The question is simple: for which pressure does the minimum direct gap of CaHfSO2 (P4/mmm) come to 4.769 eV, within a margin of 0.008 eV? Calculations with PBE0@PBE in GPAW 26.7.0 supply the answer. The structures used here come from an earlier relaxation with PBE, a different method from the one used for the values. The choice is limited, as the calculations can be carried out only at 0, 3, 6 and 9 GPa.

The opening run is made at 0 GPa and returns 4.936 eV. The search began at an extreme setting, and the result came out too high. That leaves settings on one side only. Trying 3 GPa next gives 4.880 eV. Drawing a straight line through the two most recent results puts the target near 8.9 GPa. We run at 9 GPa, the closest setting on offer, and get 4.773 eV. That lies within the tolerance, and no further runs are needed.